At which thickness of a film with (11-20) faces does the mean nearest-neighbour distance of ScInN2 (P3m1) come to 2.050 Å, within 0.003 Å? This is answered with calculations in the unnamed plane-wave code, using r2SCAN+D3(BJ)-ATM. The available settings are limited to 3.6, 5.3, 7.1 and 8.9 Å.

The first setting tried is 8.9 Å. The calculation gives 2.072 Å. With the starting setting at the edge of what is available and its result above the target, the search can only proceed in one direction. It moves to 5.3 Å, where the calculation returns 2.052 Å. This value is close enough to 2.050 Å. The search ends after two runs.